Strain along [0001] under uniaxial stress as a means to set the density of InSe (P-6m2)

The target is a density of 5.378 g/cm³ ± 0.005 g/cm³ for InSe (P-6m2). The required strain along [0001] under uniaxial stress is found from r2SCAN+D3(BJ) runs in the unnamed plane-wave code. Calculations are available only at 0, +0.8, +1.6 and +2.4 %.

The first run, at +0.8 %, gives 5.410 g/cm³. The current value is too high, and stretching a crystal usually lowers its density. The search therefore moves to +2.4 %, with 5.341 g/cm³. The last two results, joined by a straight line, meet the target near +1.54 %. At +1.6 %, the closest available setting, the value is 5.376 g/cm³. The result lies within tolerance, so the search stops after three runs.